At which thickness of a film with (001) faces does the band gap of ZrTiO4 (P2/c) reach 2.316 eV, within 0.020 eV? Calculations with PBEsol in Quantum ESPRESSO can answer this. Runs were possible at a fixed set of settings only. These were 5.1, 7.6, 10.2 and 12.7 Å.

At 7.6 Å, the calculation gives 2.479 eV.

That is too high. One run does not show which way to go, so we try 5.1 Å. It gives 2.671 eV.

This made things worse. A run on the other side, at 10.2 Å, gives 2.327 eV.

That meets the target of 2.316 eV, so the search is over.